### Selection among films with (001) faces that contain iodine by band gap

This section searches 10 films with (001) faces that contain iodine for a band gap of 3.01 eV within 0.04 eV, calculating one candidate at a time with PBE in GPAW.

From earlier calculations, the mean nearest-neighbour distance of the candidates is as follows.

\begin{tabular}{lrrr}
\hline
candidate & crystal structure & film & mean nearest-neighbour distance (Å) \\
\hline
KI(001) & – & 11 Å, K at the surface & 3.56 \\
SrI2(001) & Pnma & 17.0 Å & 3.26 \\
NaI(001) & rock salt & 12.8 Å & 3.21 \\
CsI(001) & – & 8 Å, Cs at the surface & 3.82 \\
Rb2KI3(001) & – & 11 Å, Rb at the surface & 3.59 \\
BaI2(001) & Pnma & 16.3 Å & 3.49 \\
RbI(001) & – & 8 Å, Rb at the surface & 3.66 \\
KNa2I3(001) & – & 11 Å, Na at the surface & 3.33 \\
Cs2KI3(001) & – & 11 Å, Cs at the surface & 3.60 \\
CsI3(001) & Pnma & 5.2 Å & 3.19 \\
\hline
\end{tabular}

The selection relies on a trend found earlier for films with (001) faces that contain iodine: a larger mean nearest-neighbour distance mostly accompanies a larger band gap.

The first candidate is Rb2KI3(001), whose band gap comes out as 3.92 eV. Since the value is too high, the search moves to a smaller mean nearest-neighbour distance and takes SrI2(001) (3.26 Å), which yields 2.89 eV. A straight line through the two latest results reaches the target at a mean nearest-neighbour distance near 3.30 Å. With 3.33 Å, KNa2I3(001) is the nearest remaining candidate and gives 3.36 eV. For the target of 3.01 eV, the required mean nearest-neighbour distance lies between 3.26 Å and 3.33 Å, as follows from the results collected and the rule applied in the search. No untried candidate has a mean nearest-neighbour distance within these bounds, so the search closes with no match. The closest result was that of SrI2(001), 2.89 eV.